### Protocol: setting the density of MoP (NiAs type) through the biaxial strain in the (0001) plane

For MoP (NiAs type), the biaxial strain in the (0001) plane is to be found at which the density comes to 7.108 g/cm³ ± 0.020 g/cm³. Each setting is calculated with r2SCAN in VASP. Calculations are available only at the following settings: -2, -1, 0, +1 and +2 %.

We begin at 0 %, which yields 7.290 g/cm³.

So far the result is too high. It is known that stretching a crystal usually lowers its density. The search therefore continues with +2 %, and the calculation returns 7.095 g/cm³.

With this the target of 7.108 g/cm³ is met within the tolerance, and the search is complete.